At which pressure does the mean nearest-neighbour distance of YNbO4 (Cmmm) come to 2.009 Å, within 0.001 Å? This question is addressed by PBEsol calculations performed with CP2K. No settings other than 0, 2.5, 5 and 7.5 GPa were included in the calculations.

The search begins at 0 GPa, where the value is 2.022 Å.

The result to date is too high. It is established that pressure usually brings the atoms closer together, so the search continues with 2.5 GPa, for which a value of 2.015 Å is obtained.

A straight line through the last two runs reaches the target at approximately 4.6 GPa. The nearest available setting, 5 GPa, gives 2.009 Å.

This value meets the target within the tolerance, and no further calculations are required.